Search over pressure for a set minimum direct gap in NaMgAs (P4/nmm)

For NaMgAs (P4/nmm), the question is which pressure gives a minimum direct gap of 1.696 eV, to within 0.010 eV. It is answered with G0W0@LDA calculations in ABINIT. Structures come from an earlier relaxation with PBEsol. Runs can be performed only at 0, 0.5, 1 and 2 GPa.

Starting at 0 GPa gives 1.622 eV. Because the opening run sat at an extreme of the range and fell short, the search can move in one direction only. 1 GPa is next and yields 1.761 eV. Drawing a straight line through the last two results gives about 0.53 GPa, so the next run is at 0.5 GPa, the nearest setting. It gives 1.695 eV. This is within the tolerance, so the search ends.

Table of runs, in order of execution:

```
pressure (GPa),minimum direct gap (eV)
0,1.622
1,1.761
0.5,1.695
```